### Ionisation energy among films with (001) faces

Search among 12 films with (001) faces for an ionisation energy of 4.8 eV, within 0.2 eV. Each ionisation energy is calculated separately, with HSE06@PBE in GPAW 26.7.0. Before these calculations, the structures were relaxed with r2SCAN. The table lists the band gap of each candidate. The values come from earlier calculations.

\begin{tabular}{lrrr}
\hline
candidate & crystal structure & film & band gap (eV) \\
\hline
NaCl(001) & rock salt & 5.6 Å & 6.4 \\
NaH(001) & rock salt & 9.6 Å & 4.0 \\
TaInO4(001) & P2/c & 5.2 Å & 4.5 \\
ZnS(001) & P4\_2/mnm & 11.4 Å & 3.6 \\
PbF2(001) & Pnma & 3.8 Å & 5.8 \\
NaBF4(001) & Cmcm & 10.4 Å & 10.0 \\
MgHf2O5(001) & Cmcm & 10.4 Å & 5.2 \\
AuTeI(001) & P2\_1/c & 14.3 Å & 1.7 \\
PbS(001) & rock salt & 11.8 Å & 1.9 \\
Ta2O5(001) & C2/c & 8.0 Å & 4.8 \\
NaBiF6(001) & Fm-3m & 13.0 Å & 5.3 \\
Na2Be2O3(001) & P2\_1/c & 4.9 Å & 4.5 \\
\hline
\end{tabular}

Among films with (001) faces, earlier results link the two properties. When the band gap is larger, the ionisation energy is mostly higher. The choice follows this.

The first candidate is Ta2O5(001). Its ionisation energy comes out at 9.5 eV. Too high. Next comes a crystal with a smaller band gap, PbS(001) (1.9 eV). Result: 4.8 eV. The result is within the tolerance. The search ends with this crystal.